Search over strain along [001] under uniaxial stress for MgHfTiO5 (Amm2). Target mean nearest-neighbour distance: 1.954 Å within 0.001 Å. Each run is a SevenNet-0 calculation in SevenNet 0.13.0. Calculations can be done for -3.6, -2.4, -1.2 and 0 % and for no other settings.

The search starts at 0 %, which gives 1.968 Å. Current value: too high. Since stretching a crystal usually moves its atoms apart, the search moves toward -2.4 %. The run at -2.4 % gives 1.959 Å. By a straight line through the last two results, the target lies near -3.7 %. -3.6 % is the closest setting available. It yields 1.954 Å. This lies within the tolerance. The search ends.